The aim is to find the share of Se replaced by Te that brings the Poisson's ratio of Sn4Se3S5 (R3m) to 0.2479, to within 0.0030. Calculations use PET-OMat-S in UPET 0.3.1. We can run at 0, 33.3, 66.7 and 100 % only.

We start at 0 % and obtain 0.2259. Because the first run already sat at one end of the range and came out too low, the search can only move to one side. With 33.3 %, the result is 0.2479. This lies within the tolerance of the target, so the search ends after two runs.